Target: a volume per atom of 9.884 Å³ for WN (WC type), within 0.009 Å³. Calculations with LDA in the unnamed plane-wave code search over strain along [1-100] under uniaxial stress. The search is limited to runs at 0, +1.2, +2.4 and +3.6 %.

At +2.4 %, the result is 10.011 Å³. The value so far is too high. Since stretching a crystal usually gives it more volume, the next run uses 0 %, which gives 9.888 Å³. This is within tolerance of the target, 9.884 Å³, and the search ends after two runs.